# Matching a desired refractive index across crystals of space group Pmm2

The aim is to identify one of 11 crystals of space group Pmm2 with a refractive index of 2.5, accurate to 0.1, and r2SCAN calculations in the unnamed code are carried out candidate by candidate. The table below lists the band gap of each candidate, taken from earlier calculations.

<table>
<tr><th>candidate</th><th>band gap (eV)</th></tr>
<tr><td>Al5GaSb6</td><td>1.276</td></tr>
<tr><td>ZnCdSeS</td><td>1.462</td></tr>
<tr><td>Al5GaP6</td><td>1.897</td></tr>
<tr><td>BaZr2PbO6</td><td>3.907</td></tr>
<tr><td>ZrTi2Pb3O9</td><td>2.465</td></tr>
<tr><td>MgCdSeS</td><td>2.170</td></tr>
<tr><td>BaZr2SnO6</td><td>3.148</td></tr>
<tr><td>Al5GaAs6</td><td>1.782</td></tr>
<tr><td>Al2In2AsP3</td><td>1.714</td></tr>
<tr><td>ZrHf2Pb3O9</td><td>2.633</td></tr>
<tr><td>Al5InP6</td><td>1.706</td></tr>
</table>

Among crystals of space group Pmm2, earlier results indicate that a larger band gap mostly goes together with a lower refractive index, which served as a guide in selecting the next candidate.

1. Beginning with Al5InP6, one obtains a refractive index of 2.8.
2. Because the last value is too high, ZrTi2Pb3O9 is chosen next for its larger band gap of 2.465 eV, yielding 2.4.

This crystal is therefore the one that was sought, and the search ended there.